The density of Sr2RuS2O2 (Imm2) as a function of biaxial strain in the (001) plane: locating a target value

This protocol describes a search for the biaxial strain in the (001) plane at which the density of Sr2RuS2O2 (Imm2) equals 4.97 g/cm³ within 0.01 g/cm³. All runs use PBEsol in VASP. The runs can only be carried out at the following settings: -1, 0, +1 and +2 %.

The first run, at +1 %, gives 4.91 g/cm³. Known from physics: stretching a crystal usually lowers its density. With the current value too low, the search moves to 0 % and obtains 4.98 g/cm³. That meets the target of 4.97 g/cm³: at 0 % the result is 4.98 g/cm³. The search took two runs.